A series of LDA calculations with the unnamed plane-wave code was used to identify the share of S replaced by Se at which the refractive index of Li3PS4 (I-42m) comes to 2.127, within 0.010. Calculations are available only at the following settings: 0, 25, 50, 75 and 100 %.

The first run, at 100 %, gives 2.363. The first run used the extreme setting and returned a value that was too high. This left settings on a single side of it, of which 75 % was tried next. The result was 2.320. The last step went in the right direction but not far enough, so the next run was made further on, at 50 %. It gives 2.245. A straight line through the last two runs reaches the target at about 11 %. The nearest available setting, 0 %, gives 2.123. The result is within the tolerance, so no further runs were required.